Using GPAW with PBE, a series of runs is made to locate the strain along [110] under uniaxial stress at which the transverse strain of LaAlO3 (cubic perovskite) matches -0.45 % to within 0.06 %. Only the settings -3, -1.5, +1.5 and +3 % are available for these runs.

Run one is made at +1.5 % and gives -0.32 %. It is known that a crystal that is stretched in one direction usually shrinks across it. With the present value too high, the search therefore moves to +3 %, which returns -0.61 %. None of the available settings gives a result within tolerance. The nearest is +1.5 %, at -0.32 %. The target, -0.45 %, lies between the results for the neighbouring settings +1.5 % and +3 %, and a straight line between these reaches it at about +2.2 %.